For ZnS (wurtzite), we search for the biaxial strain in the (0001) plane that brings the lattice thermal conductivity at 300 K to 27.16 W/(m K), within 0.80 W/(m K). Each run uses PET-OMat-S in UPET. The available runs use -0.8, 0, +0.8 and +1.6 %, and nothing lies in between.

At -0.8 %, the first calculation yields 34.36 W/(m K). The search starts at the end of the available range, but the value there is too high. As a result, every remaining candidate lies on one side, and 0 % comes next. It yields 32.04 W/(m K). A straight line through the last two runs reaches the target at about +1.68 %. The nearest available setting is +1.6 %, and it gives 24.90 W/(m K). A linear estimate from the last two runs puts the target near +1.09 %. We run the nearest available setting, +0.8 %, and obtain 28.73 W/(m K). No available setting meets the target of 27.16 W/(m K). The neighbouring settings +0.8 % and +1.6 % bracket it, yet both miss the tolerance. Of the two, +0.8 % comes closest at 28.73 W/(m K), and a linear interpolation places the target near +1.13 %.